**Search among crystals that contain sulfur for a given maximum zone-centre phonon frequency without LO shift**

Task: find, among 10 crystals that contain sulfur, a crystal whose maximum zone-centre phonon frequency without LO shift is 300.2 cm⁻¹ (tolerance 10.0 cm⁻¹). Method: PET-MAD-S 1.6, program: UPET 0.3.1, one candidate per run.

The table gives the volume per atom of the candidates, taken from earlier calculations.

```
candidate          volume per atom (Å³)
Zn8Te3Se3S2 (Pm)                   24.0
ScGeSbS4 (I-4m2)                   22.1
Sn3TeS2 (P-3m1)                    27.1
K4SnS4 (P-43m)                     30.4
Sn3Pb4Se2S5 (R3m)                  26.7
LiZnPS4 (I-4)                      21.4
Ge2SnTe2S (Cm)                     27.6
In2CS (R3m)                        20.9
MgInS2I (P2/m)                     26.9
ZnPb2SeS2 (P3m1)                   24.3
```

The choice is guided by earlier results for crystals that contain sulfur: in these, a larger volume per atom mostly comes with a lower maximum zone-centre phonon frequency without LO shift.

The search begins with LiZnPS4, which gives 530.3 cm⁻¹. The last result is too high, so the next candidate has a larger volume per atom: Sn3TeS2, with 27.1 Å³. It gives 185.7 cm⁻¹. A line through the last two points meets the target at a volume per atom of about 25.2 Å³. ZnPb2SeS2, with 24.3 Å³, lies closest and yields 252.9 cm⁻¹. The linear estimate from the last two results is a volume per atom of about 22.3 Å³. The closest remaining candidate is ScGeSbS4, at 22.1 Å³, which gives 307.3 cm⁻¹. The result is within the tolerance, so this is the crystal that was looked for.